The aim is to find the biaxial strain in the plane normal to [001] at which BaAg2GeS4 (I-42m) has a width of the top valence band of 1.35 eV (within 0.02 eV), using PBEsol calculations carried out with the unnamed plane-wave code. Runs are restricted to -3, -2.25, -1.5, -0.75 and 0 %.

The first run, at -2.25 %, gives 1.22 eV. Because the value is too low and one point alone gives no direction, the next run is placed at -0.75 %. It yields 1.34 eV. Since this is within the tolerance, no further runs are needed, and the search is complete after two runs.